The aim is to find which of 13 point defects in crystals that contain phosphorus has a maximum gap near the Fermi level of 2.44 eV to within 0.04 eV. Candidates are taken one at a time and calculated with PBE in GPAW 26.7.0.

From earlier calculations, the distance to the site's neighbours of each candidate is already known. The values are listed below.

```
candidate  crystal structure                                                                defect  mean distance to neighbours (Å)
Li3PSe4                I-42m                                            Pb-doped, cell of 32 atoms                            2.928
AlIn5P6                   Pm                                            Hg-doped, cell of 24 atoms                            2.561
AlIn2As2P                 Cm                                                              16.7% Si                            2.537
Al4SbAs2P               P3m1                                            Ge-doped, cell of 32 atoms                            2.461
Al2AsP                  P3m1  Ge-doped, +1.2% biaxial strain in the (0001) plane, cell of 36 atoms                            2.477
Al4SbAsP2              P-42m                                            Se-doped, cell of 32 atoms                            2.589
AlP              zinc blende                                            Se-doped, cell of 32 atoms                            2.559
B6P                     R-3m                                            Si-doped, cell of 28 atoms                            1.970
GaInP2                  P3m1                                            Hg-doped, cell of 36 atoms                            2.572
Al7As6P                 Imm2                                            Ge-doped, cell of 28 atoms                            2.529
BP                     I-4m2    S-doped, +1.6% biaxial strain in the (001) plane, cell of 32 atoms                            2.011
Al2GaAs2P               P3m1                                            Ge-doped, cell of 24 atoms                            2.481
SiGeP2                     –                                                       8.33% Se, sheet                            2.478
```

In point defects in crystals that contain phosphorus, as earlier results show, the maximum gap near the Fermi level mostly decreases as the distance to the site's neighbours becomes larger. This served as our guide in the search.

For Ge-doped Al2GaAs2P, the first candidate, the calculated maximum gap near the Fermi level is 0.93 eV.

Since the value is too low, the next choice is Si-doped B6P, with a smaller distance to the site's neighbours of 1.970 Å. Its result is 2.43 eV.

This crystal therefore meets the requirement, which completes the search after two runs.